**The shear strain between [100] and [001] that gives Mn2CoNi (P4/mmm) a chosen mean nearest-neighbour distance**

Task: find the shear strain between [100] and [001] at which the mean nearest-neighbour distance of Mn2CoNi (P4/mmm) reaches 2.429 Å, within 0.001 Å. Calculations with PBEsol in VASP answer this. At 0, +1.2, +2.4 and +3.6 % a run is possible, and at no other setting.

The first run, at 0 %, gives 2.458 Å. Already at an end of the range, the first run gave a value that is too high. That leaves settings on one side only. Next is +1.2 %, which gives 2.448 Å. Drawing a straight line through the last two results puts the target at about +3.5 %. The run at +3.6 %, the nearest setting, gives 2.429 Å. Here the search ends, since the result is within the tolerance.